**On the dependence of the in-plane stress of TaNbC (P3m1) on biaxial strain in the (11-20) plane**

This section determines the biaxial strain in the (11-20) plane at which TaNbC (P3m1) attains an in-plane stress of 13.55 GPa, within 1.00 GPa, using PBE calculations carried out in SIESTA. Calculations are available at -3, -1.5, +1.5 and +3 % and at no other settings.

The first run, at +1.5 %, gives 7.00 GPa. It is known that more stretching needs more tensile stress. Given a value that is too low, the search turns to +3 %, where the result is 13.29 GPa. This lies within the tolerance of the target, and the search ends after two runs.